# A crystal with a wanted minimum direct gap among crystals that contain tellurium

Problem: which of 9 crystals that contain tellurium has a minimum direct gap of 1.350 eV, within 0.040 eV? The minimum direct gap is calculated for one candidate at a time with rev-vdW-DF2 in VASP.

Earlier calculations give the following values of mean nearest-neighbour distance for the candidates.

| candidate | structure | mean nearest-neighbour distance (Å) |
|---|---|---|
| Pb2TeSe | P4/nmm | 3.099 |
| Sn8TeO7 | Cm | 2.192 |
| CdSnTeSe | Pmn2_1 | 2.795 |
| Al8Te2Se3S3 | Cm | 2.443 |
| Pb8Te2Se5S | Pm | 3.026 |
| AlInTeSe | P3m1 | 2.663 |
| Ga2TeS | R3m | 2.488 |
| Mo4Te5Se3 | Pm | 2.624 |
| TlAgTeO3 | Iba2 | 2.086 |

Among crystals that contain tellurium, earlier results show that the minimum direct gap is mostly smaller where the mean nearest-neighbour distance is larger. This rule guides the search.

Starting with CdSnTeSe, the calculation gives a minimum direct gap of 0.747 eV.

To bring the value up, the next candidate has a smaller mean nearest-neighbour distance: Al8Te2Se3S3 (2.443 Å). It returns 1.214 eV.

Too low, then. Next is Sn8TeO7, whose mean nearest-neighbour distance of 2.192 Å is smaller, and it yields 1.363 eV.

With this crystal the search ends after three runs.